In this exercise, the effective hole mass of 14 crystals that contain aluminium is calculated candidate by candidate with PBE in VASP, until one is found at 0.395 mₑ within 0.070 mₑ. We begin from the values of minimum direct gap found in earlier calculations, which are given for each candidate in the table.

| candidate | structure | minimum direct gap (eV) |
|---|---|---|
| YAlGaN3 | Imm2 | 1.368 |
| Al3In3As2P4 | Cm | 1.176 |
| YAlInN3 | P2_1 | 2.144 |
| Al4SbAsP2 | P-42m | 0.579 |
| AlGa2N3 | Cm | 2.422 |
| Al4Sb3P | Amm2 | 0.322 |
| AlSb | zinc blende | 1.255 |
| Al2Ga6P7N | Pm | 0.749 |
| Al3GaO6 | R3 | 4.609 |
| YAl3N4 | Pm-3m | 1.377 |
| Al6GaSb7 | R3m | 0.602 |
| BaAl2SnO6 | R32 | 0.330 |
| Li4AlGa3O8 | P-3m1 | 2.966 |
| Al3Ga2As3P2 | R3m | 1.024 |

Earlier results for crystals that contain aluminium show that those with a larger minimum direct gap mostly have a larger effective hole mass as well. This guides the choice of the next candidate. The first candidate is Al4SbAsP2. Its effective hole mass comes out as 0.248 mₑ. This is too low, so a crystal with a larger minimum direct gap is taken next: Al2Ga6P7N, with a minimum direct gap of 0.749 eV. It gives 0.230 mₑ. The result for Al2Ga6P7N has moved away from the target, contrary to the rule of thumb. Evidently the minimum direct gap is not all that determines the outcome. The search continues. As the result is too low, we proceed to Al3Ga2As3P2, whose minimum direct gap of 1.024 eV is larger. The calculation gives 0.210 mₑ. For Al3Ga2As3P2, the value moved away from the target rather than toward it. The minimum direct gap is therefore not the only factor, and the search goes on. As the result is too low, we proceed to YAlGaN3, whose minimum direct gap of 1.368 eV is larger. The calculation gives 0.421 mₑ. The value is within the tolerance of the target, and this crystal is the one sought.